## Selecting from crystals of 5 elements by estimated Vickers hardness

The goal is an estimated Vickers hardness of 4.31 GPa, within 0.08 GPa. We test 13 crystals of 5 elements one by one, using MACE-MPA-0 in MACE 0.3.16.

Known values of mean nearest-neighbour distance from earlier calculations:

| candidate | mean nearest-neighbour distance (Å) |
|---|---|
| Al2GaBP3N (Amm2) | 1.9870 |
| Al2GaIn2As2P3 (Pm) | 2.4581 |
| Ga4B2SbAsP4 (C222) | 2.2448 |
| Al8In2Sb4AsP5 (Cm) | 2.4618 |
| Al2In4B2Sb3As5 (Amm2) | 2.4030 |
| AlGa2In3As4P2 (C222) | 2.5013 |
| Al2GaIn3Sb3As3 (Pm) | 2.5989 |
| Al2Ga3InAs3N3 (P31m) | 2.1113 |
| In6Sb2As2PN (P1) | 2.4842 |
| Ga3InSbAs2P (Pmm2) | 2.4788 |
| AlGa3InSbAs4 (Cm) | 2.5217 |
| Ga2In2SbAs2P (Pmm2) | 2.5337 |
| Al8In2SbAs4P5 (Cm) | 2.4294 |

This trend holds for crystals of 5 elements in earlier results: a larger mean nearest-neighbour distance mostly means a lower estimated Vickers hardness. It guides the next choice.

For Al8In2Sb4AsP5, the first candidate, the estimated Vickers hardness is 4.49 GPa. Too high, so a crystal with a larger mean nearest-neighbour distance is tried: AlGa2In3As4P2, at 2.5013 Å, which gives 4.17 GPa. The last two results suggest, by a linear estimate, a mean nearest-neighbour distance of about 2.4840 Å. In6Sb2As2PN is closest among those left, at 2.4842 Å. It yields 3.29 GPa. The value for In6Sb2As2PN moved away from the target. Thus mean nearest-neighbour distance is not the only factor. We go on. Since the value is too low, we try Ga3InSbAs2P. Its mean nearest-neighbour distance of 2.4788 Å is smaller. The result is 4.31 GPa. Ga3InSbAs2P gives 4.31 GPa and so meets the target of 4.31 GPa after four runs.